### Screening crystals of space group P2/m for a wanted longitudinal speed of sound

Among 12 crystals of space group P2/m, which one has a longitudinal speed of sound of 6.400 km/s, within 0.100 km/s? We calculate the longitudinal speed of sound one candidate at a time with PBEsol in VASP 6.6.1.

The earlier calculations give us the mean nearest-neighbour distance of every candidate, as the table shows:

```
candidate,mean nearest-neighbour distance (Å)
YSc2InN4,2.2744
NbMo3,2.7289
Li2GaInO4,2.0859
AlNiCu2,2.4802
YSc2AlN4,2.2115
TaWMo2,2.7321
ScAl2GaN4,2.0640
YSc2GaN4,2.2153
AlGaCu2O4,1.8733
Sc2AlInN4,2.1750
TiAl,2.7113
WMo3,2.7132
```

What guides the choice is a trend in earlier results for crystals of space group P2/m: where the mean nearest-neighbour distance is larger, the longitudinal speed of sound is mostly lower. Our first pick is ScAl2GaN4. It comes out at 9.556 km/s. We're above the target, so we pick TaWMo2, whose mean nearest-neighbour distance of 2.7321 Å is larger. That gives 5.504 km/s. We're below the target, so we pick TiAl, whose mean nearest-neighbour distance of 2.7113 Å is smaller. That gives 7.179 km/s. The result is too high, so a crystal with a larger mean nearest-neighbour distance comes next: NbMo3, with a mean nearest-neighbour distance of 2.7289 Å. It gives 6.360 km/s. So this is the crystal we were looking for.